**Gallium-doped crystals: search for a crystal with the required maximum gap near the Fermi level**

The objective was a maximum gap near the Fermi level of 2.88 eV, within 0.20 eV, from one of 12 gallium-doped crystals. Candidates were calculated one after another in the unnamed code with PBEsol.

Previously calculated distances to the site's neighbours of the candidates are listed below.

| candidate | crystal structure | defect | mean distance to neighbours (Å) |
|---|---|---|---|
| Sr2TaAlO6 | Fm-3m | Ga-doped, cell of 40 atoms | 1.9458 |
| MgSnAsP | I2_12_12_1 | Ga-doped, cell of 32 atoms | 2.4158 |
| CdSiP2 | I-42d | Ga-doped, cell of 32 atoms | 2.3381 |
| CdS | wurtzite | Ga-doped, cell of 36 atoms | 2.3755 |
| GeAsSe | – | Ga-doped, sheet, cell of 24 atoms | 2.4527 |
| MgPbTeSe | R3m | Ga-doped, cell of 28 atoms | 3.0345 |
| Si3GeO8 | C2 | Ga-doped, cell of 48 atoms | 1.8149 |
| Zn4BeTe2Se3 | Imm2 | Ga-doped, cell of 30 atoms | 2.6297 |
| BeCdGe2As4 | I-4 | Ga-doped, cell of 40 atoms | 2.4646 |
| HfTiO4 | F-43m | Ga-doped, cell of 24 atoms | 1.8306 |
| MgAl2O4 | Cmcm | Ga-doped, cell of 70 atoms | 1.9857 |
| SiC | wurtzite | Ga-doped, −0.75% biaxial strain in the (0001) plane, cell of 36 atoms | 1.9855 |

The choice was guided by earlier results for gallium-doped crystals, among which a larger distance to the site's neighbours mostly went with a smaller maximum gap near the Fermi level. Ga-doped CdS was calculated first. Its maximum gap near the Fermi level came out at 1.01 eV. With the result too low, the search moved to a smaller distance to the site's neighbours: Ga-doped SiC (1.9855 Å), which gave 1.94 eV. To bring the value up, a smaller distance to the site's neighbours was needed. Ga-doped Si3GeO8, at 1.8149 Å, was calculated and returned 4.49 eV. A straight line through the last two results put the target at a distance to the site's neighbours of about 1.9226 Å. Of the remaining candidates, Ga-doped Sr2TaAlO6 came nearest (1.9458 Å) and gave 3.72 eV. Result: no crystal found. The rule used for the search, together with the results obtained, indicated a distance to the site's neighbours between 1.9458 Å and 1.9855 Å. None of the candidates not yet tried lay within those limits. The closest was Ga-doped Sr2TaAlO6, at 3.72 eV. In total, four runs were made.